### Finding the thickness of a film with (110) faces at which GaN (zinc blende) has the desired mean nearest-neighbour distance

This search concerns GaN (zinc blende): which thickness of a film with (110) faces brings its mean nearest-neighbour distance to 1.9104 Å, within 0.0010 Å? Each run is a calculation with r2SCAN in the unnamed plane-wave code. Runs can be carried out at the following settings only: 6.4, 8, 9.5 and 11.1 Å.

At 8 Å, the first calculation yields 1.8995 Å. This is too low. One run does not show which direction to take, so a second run is made at 6.4 Å. It gives 1.8824 Å. The last step went the wrong way, so the next run is at 9.5 Å, on the other side. It gives 1.9024 Å. The last step went the right way but not far enough, so the next run is at 11.1 Å. It gives 1.9107 Å. The target is 1.9104 Å, and this result falls within the tolerance. The search ends after four runs.